**Targeting a prescribed band gap of MoTe2 (single layer) via the biaxial strain in its plane**

At which biaxial strain in its plane does MoTe2 (single layer) attain a band gap of 0.88 eV (tolerance 0.03 eV)? This is addressed with PBE calculations performed in PySCF 2.15.1. Calculations are available only at the following settings: 0, +1.5, +3 and +6 %.

The first setting, 0 %, yields 1.07 eV. With the first result, obtained at the end of the range, exceeding the target, the remaining candidates all lie on one side. +1.5 % follows and yields 0.96 eV.

From a straight line through the last two runs, the target lies at about +2.6 %. The run at +3 %, the closest available setting, gives 0.86 eV. With this result inside the tolerance, the search concludes after three runs.